**Looking among crystals that contain platinum for one with the wanted Young's modulus**

Among 10 crystals that contain platinum, I looked for one with a Young's modulus of 191 GPa to within 4 GPa. The calculations were done with PET-OMat-S in UPET, one candidate at a time. The table below lists the volume per atom for each candidate, taken from earlier calculations.

| candidate | structure | volume per atom (Å³) |
|---|---|---|
| CoNi2Pt | Cmmm | 12.2 |
| Mn3FeNi7Pt5 | P2 | 12.9 |
| BaPt2B2 | I4/mmm | 18.2 |
| Co3PtSi4 | Pm | 12.7 |
| InPtSn | P-4m2 | 22.9 |
| Al6Cu3PtRu2 | P4/mmm | 13.6 |
| Al3NiPtRh | P4mm | 13.4 |
| Co2Ni4PtIrSi8 | Pm | 12.8 |
| Pt8SiGe3 | I4/mmm | 16.8 |
| Pt9Re | P-6m2 | 15.6 |

Earlier results for crystals that contain platinum show that those with a larger volume per atom mostly have a lower Young's modulus, so I used that to guide the choice.

Starting with Al3NiPtRh, the result was 153 GPa. Too low, so the search moved to a smaller volume per atom. The next candidate, CoNi2Pt with 12.2 Å³, gave 249 GPa. A straight line through the last two results puts the target at a volume per atom of about 12.9 Å³. Of the candidates left, Mn3FeNi7Pt5 comes nearest, at 12.9 Å³, and it gave 230 GPa. The short version is that the search found nothing. Its guiding rule and the values we have so far point to a volume per atom between 12.9 Å³ and 13.4 Å³ for the crystal we are after. Among the candidates still untried, none has a value in that interval. Of everything we computed, Al3NiPtRh was nearest, at 153 GPa.